# Searching crystals of space group P2_13 for a given density of states near the Fermi level

The goal: among 8 crystals of space group P2_13, find a density of states near the Fermi level of 1.04 states/eV per atom. Within 0.02 states/eV per atom is fine. The density of states near the Fermi level comes from LDA, run in VASP 6.6.1, candidate by candidate. What we know going in is the mean atomic mass of every candidate:

```
candidate  mean atomic mass (u)
BeAu                      103.0
AlNi                       42.8
NiSi                       43.4
PtGe                      133.9
AlRu                       64.0
PdSi                       67.3
MnGe                       63.8
CrSi                       40.0
```

Earlier results on crystals of space group P2_13 tell us something. Mean atomic masses and densities of states near the Fermi level mostly move in opposite directions there. A higher mean atomic mass points to a lower density of states near the Fermi level. That guides the search.

Start with AlRu. It comes out at 0.74 states/eV per atom. The value is too low, so we move to a lower mean atomic mass. We take AlNi (42.8 u) and get 0.34 states/eV per atom. With AlNi we drifted away from the target. So there's more to it than the mean atomic mass. Let's continue. Because the last result is too low, we move to CrSi, whose mean atomic mass of 40.0 u is lower. The calculation yields 1.05 states/eV per atom. So this is the crystal we were looking for.